Step by step: reaching a chosen density in NiAuSi4 (P4/mmm) by changing the pressure

At which pressure does the density of NiAuSi4 (P4/mmm) reach 6.73 g/cm³, within 0.02 g/cm³? We answer this with calculations using PBE in VASP 6.6.1. Runs are available at 0, 1.5, 3, 4.5 and 6 GPa and at no other settings.

To begin, we try 0 GPa. The result is 6.43 g/cm³. The value so far is too low. We know that pressure raises the density, so the next setting to try is 1.5 GPa. It gives 6.51 g/cm³. Drawing a straight line through the last two results, we expect the target near 5.6 GPa. We run at 6 GPa, the closest setting we can use, and get 6.73 g/cm³. We are now close enough to the target of 6.73 g/cm³, and the search is complete after three runs.